The question addressed was which of 8 crystals that contain silicon attains a mean nearest-neighbour distance of 2.0875 Å, within 0.0200 Å. The mean nearest-neighbour distance was calculated successively for single candidates, using r2SCAN with GPAW. The mean atomic mass, already known for each candidate, is listed in the following table.

```
candidate          mean atomic mass (u)
Mo3Si (Pm-3n)                        79
Si7C (R3)                            26
Na4MgZnSi2O8 (P1)                    23
TiWSi4 (P4/nmm)                      57
Si3SnPbC3 (Pm)                       56
Si10GeSn5 (P2)                       59
Si3Ge2Sn (Imm2)                      58
Ga2SiSe (I-42d)                      62
```

Among crystals that contain silicon, a higher mean atomic mass has mostly been found together with a larger mean nearest-neighbour distance in earlier results. The choice of the next candidate is guided by this.

For Si10GeSn5, calculated first, the result was 2.4629 Å. Since the last result was too high, a candidate with a lower mean atomic mass was taken. For Si7C (26 u), 2.0960 Å was obtained. This crystal meets the tolerance and is recorded as the result of the search, which required two runs.